We search 9 crystals that contain zinc for one with an elastic constant C33 of 18 GPa to within 1 GPa. Candidates are calculated one after another using rev-vdW-DF2 in VASP 6.6.1.

The table below lists the formation energy of the candidates, as obtained in earlier calculations.

```
candidate	structure	formation energy (eV/atom)
MgZn3I8	P-3m1	-0.9257
ZnSnSeS	R3m	-0.5136
ZnSnTe2	P4mm	-0.0367
ZnSnS2	R3m	-0.5606
Zn3H4O5	P-3m1	-1.2424
ZnSnO2	P4mm	-1.2699
MgZnCl4	P-4m2	-1.6103
ZnPbO2	P4mm	-1.1791
Mg3ZnI8	P-3m1	-1.2332
```

Earlier results for crystals that contain zinc show that those with a higher formation energy mostly have a higher elastic constant C33. This tendency guides the choice among the candidates.

A first calculation for ZnSnSeS yields 29 GPa.

This is too high, so a crystal with a lower formation energy comes next: MgZn3I8, whose formation energy is −0.9257 eV/atom. It gives 25 GPa.

The result lies above the target. Moving to a lower formation energy, we calculate ZnPbO2 (formation energy −1.1791 eV/atom) and find 21 GPa.

From the last two results, a linear estimate suggests a formation energy of about −1.3692 eV/atom. We therefore calculate ZnSnO2, whose formation energy of −1.2699 eV/atom is the closest left, and obtain 17 GPa.

With this result, the crystal sought has been found, after four runs in total.